**Choosing from crystals of space group Pmmm on the basis of volume per atom**

Candidates are drawn from 10 crystals of space group Pmmm, and for each in turn the volume per atom is calculated with MACE-MPA-0 in MACE. The aim is a value of 9.322 Å³, within 0.200 Å³.

For all candidates the mean atomic mass is available in advance:

```
candidate   mean atomic mass (u)
HfTi2NbSi4                  59.9
CoCu2Pt                     95.3
Si3SnO8                     27.6
FeNi2Pt3                   126.4
Zr2TiNbO8                   37.6
HfSi3O8                     32.6
Ni2CuSn                     74.9
VAlB4                       20.2
HfTi2NbO8                   41.3
Nb3CN2                      53.1
```

In earlier results for crystals of space group Pmmm, those with a higher mean atomic mass have mostly shown a larger volume per atom. The search makes use of this.

The first candidate is VAlB4, with a volume per atom of 8.093 Å³. With the result below the target, Zr2TiNbO8 follows, having a mean atomic mass of 37.6 u, which is higher. Its result is 12.440 Å³. A linear estimate from the last two results places the target near a mean atomic mass of 25.1 u. The closest remaining candidate is Si3SnO8, at 27.6 u, which yields 9.227 Å³. That result is within the tolerance, and this crystal is therefore the one sought.